Pressure as a control on the lattice parameter c of ThAu2 (P6/mmm)

This search targets a lattice parameter c of 3.39 Å, within 0.01 Å, for ThAu2 (P6/mmm). The variable is the pressure, and r2SCAN calculations in VASP supply each value. We restrict the runs to 0, 1.5, 3, 4.5 and 6 GPa, and no intermediate settings are computed.

The search starts at 0 GPa, where the result is 3.45 Å.

The value so far is too high. Since pressure usually shortens the lattice parameters, the search moves to 1.5 GPa, which gives 3.42 Å.

A straight line through the last two runs reaches the target at about 3.0 GPa. The nearest available setting is 3 GPa, and it gives 3.40 Å.

The value now falls within the tolerance, which ends the search after three runs.

For reference, the table below gives the full sequence of runs described so far.

| pressure (GPa) | c (Å) |
|---|---|
| 0 | 3.45 |
| 1.5 | 3.42 |
| 3 | 3.40 |